Going through crystals of three elements to hit a chosen refractive index

Goal: find, among 12 crystals of three elements, a crystal with a refractive index of 2.967, within 0.040. We run PBEsol in VASP 6.6.1 on one candidate at a time. From earlier calculations we already know the band gap for every candidate. The table lists them.

| candidate | structure | band gap (eV) |
|---|---|---|
| Ce2ZrO6 | P-3m1 | 1.852 |
| Cs2BrCl | P4/mmm | 4.664 |
| SiSn3O8 | Immm | 1.390 |
| CdSO4 | I-4 | 3.653 |
| LuGaO3 | Cm | 2.650 |
| SrMg2As2 | P-3m1 | 1.226 |
| NaSrAs | half-Heusler | 1.275 |
| K2TeCl6 | Fm-3m | 2.388 |
| MgZnS2 | R3m | 2.367 |
| Zn2CdS3 | P3m1 | 1.408 |
| Ba3SrTe4 | Pm-3m | 1.474 |
| CaZn3O4 | R-3m | 1.556 |

Earlier results for crystals of three elements show that those with a larger band gap mostly have a lower refractive index. We can use that to guide the choice. We start with NaSrAs, and its refractive index comes out at 2.559. Since the result is below the target, we pick SrMg2As2 with its smaller band gap of 1.226 eV. That gives 2.988. So the search stops here: this crystal is the one, found after two runs.